This section concerns the strain along [0001] under uniaxial stress needed for the minimum direct gap of LuYO3 (P6_3/mmc) to reach 3.22 eV, within a tolerance of 0.01 eV. I ran PBE calculations in SIESTA at successive settings. The crystal structures were relaxed beforehand with PBEsol. Calculations can be carried out only at the following settings: -3.6, -2.4, -1.2 and 0 %.

The initial calculation at -2.4 % resulted in 3.10 eV. The result is too low, but one point cannot show the direction of change, so I added a run at -3.6 %. This gave 3.04 eV. The last two runs, joined by a straight line, point to about 0.0 %. At 0 %, the closest available setting, I obtained 3.22 eV. This lies within the tolerance around the target of 3.22 eV, so I ended the search after three runs.

Below, each of the runs described above appears in the order in which I performed it.

| strain (%) | minimum direct gap (eV) |
|---|---|
| -2.4 | 3.10 |
| -3.6 | 3.04 |
| 0 | 3.22 |